PW91 calculations in GPAW, one candidate at a time, seek a band gap of 0.753 eV (within 0.070 eV) among 10 crystals that contain aluminium. All calculations use structures relaxed earlier with r2SCAN.

The candidates, with their known mean atomic mass:

| candidate | structure | mean atomic mass (u) |
|---|---|---|
| Al8Cu3Ir | C222 | 50 |
| AlIn3Sb4 | Cm | 107 |
| Y3Al2BN6 | P3m1 | 35 |
| AlCl3 | ReO3 type | 33 |
| AlGa3In2As6 | Cm | 76 |
| AlN | rock salt | 20 |
| Al2AsN | P4/mmm | 36 |
| Al3Pt2 | P-3m1 | 94 |
| Al2In3BN6 | P3m1 | 41 |
| AlIn3N4 | Cm | 53 |

In earlier results for crystals that contain aluminium, the band gap is mostly smaller where the mean atomic mass is higher. Candidates are chosen accordingly.

AlIn3N4 comes first and gives 0.396 eV.

Since the value is too low, the search moves to a lower mean atomic mass: Al2In3BN6 (41 u), giving 0.626 eV.

The result is too low, so Al2AsN follows, with a lower mean atomic mass of 36 u. It yields 0.000 eV.

The result for Al2AsN goes the wrong way, showing that mean atomic mass is not all that counts. The search continues. Since the value is too low, the search moves to a lower mean atomic mass: AlN (20 u), giving 4.653 eV.

A straight line through the last two points calls for a mean atomic mass of about 33 u. AlCl3, whose mean atomic mass is 33 u, comes nearest and gives 0.709 eV.

The result is within the tolerance, and this crystal is the one sought.